Finding the share of Bi replaced by As that gives Bi4Te3 (C2/m) a target lattice parameter b

I look for the share of Bi replaced by As that gives Bi4Te3 (C2/m) a lattice parameter b of 4.2767 Å, within 0.0200 Å. Method: PET-OMat-S+D3(BJ), run in UPET. The available settings are 0, 37.5, 62.5, 75 and 100 %, and nothing in between.

I begin with 100 % and get 3.9894 Å. I started at one end of the available settings and the value was too low. Every remaining setting lies on one side. With 75 % the value is 4.1104 Å. A linear estimate gives about 41 %. I take 37.5 %, the nearest setting, and get 4.2780 Å. That meets the target of 4.2767 Å, and I end the search.